Search over biaxial strain in the (0001) plane for a set band gap in ZrPtSnSe6 (R3)

The target is a band gap of 0.446 eV for ZrPtSnSe6 (R3), with a tolerance of 0.010 eV. The setting varied is biaxial strain in the (0001) plane. Each run is an LDA calculation in GPAW with local orbitals. Structures were relaxed beforehand with rev-vdW-DF2. The settings that can be computed are -1.6, -0.8, 0 and +0.8 %.

At 0 %, the first result is 0.287 eV.

The value is below the target. A second run at +0.8 % is needed to find the direction. It gives 0.163 eV.

The last two points, joined by a straight line, meet the target at about -1.03 %. The closest setting on offer is -0.8 %. There the value is 0.413 eV.

Not far enough yet. The next setting is -1.6 %, further in the same direction. It gives 0.440 eV.

That is within the allowed distance from 0.446 eV. The search is complete.

All runs described above are listed below in the order they were made.

```
strain (%)  band gap (eV)
0                   0.287
0.8                 0.163
-0.8                0.413
-1.6                0.440
```